Using PBEsol in Quantum ESPRESSO, we went through 9 crystals of space group P3m1 one candidate at a time, looking for one with a density of states near the Fermi level of 0.448 states/eV per atom, within 0.020 states/eV per atom.

The volume per atom of each candidate is known from earlier calculations and is listed below.

| candidate | volume per atom (Å³) |
|---|---|
| AlIn3AsN3 | 16.56 |
| WMoGeC | 12.77 |
| Ba2NiPtS6 | 21.64 |
| HfTi3Al2C2 | 14.32 |
| ZnSnPbS3 | 21.67 |
| CuAgIrRu | 13.95 |
| TaWMo3As5 | 16.11 |
| TiNbV2N4 | 10.76 |
| Ga3InSb3As | 28.44 |

Earlier results for crystals of space group P3m1 show that those with a larger volume per atom mostly have a lower density of states near the Fermi level, and we use this to guide the choice among them.

1. First in line is ZnSnPbS3. Its density of states near the Fermi level is 0.058 states/eV per atom.
2. Since the value is too low, the next candidate should have a smaller volume per atom. We chose TiNbV2N4, with 10.76 Å³, and found 0.456 states/eV per atom.

This meets the target of 0.448 states/eV per atom within the tolerance, so the search ends with this crystal.